## A screen of crystals that contain lithium by heat capacity at 300 K

Which of 12 crystals that contain lithium has a heat capacity at 300 K of 21.03 J/(K·mol of atoms), within 0.20 J/(K·mol of atoms)? This is answered by calculating the heat capacity at 300 K of one candidate at a time, with LDA in VASP.

The following table collects the mean nearest-neighbour distance of the candidates, as found in earlier calculations.

```
candidate,structure,mean nearest-neighbour distance (Å)
LiGa2Rh,Heusler,2.5696
Li2S,antifluorite,2.4129
Li2Te,antifluorite,2.7590
Li2O,antifluorite,1.9500
LiCl,rock salt,2.4870
Li2MgTl,Heusler,2.8408
Li2MgIn,Heusler,2.8278
Li2MgPb,Heusler,2.8895
LiPd2Sn,Heusler,2.6844
LiGa2Ir,Heusler,2.5846
LiPd2Ge,Heusler,2.5745
LiZnN,half-Heusler,2.0764
```

Among crystals that contain lithium, earlier results suggest that a larger mean nearest-neighbour distance mostly goes with a higher heat capacity at 300 K. The search uses this to choose the next candidate.

For the first candidate, Li2O, the calculation gives 17.23 J/(K·mol of atoms).

The last result is too low, so a crystal with a larger mean nearest-neighbour distance is next: Li2S, whose mean nearest-neighbour distance is 2.4129 Å. It gives 20.94 J/(K·mol of atoms).

The search stops here, since this crystal is the one that was looked for.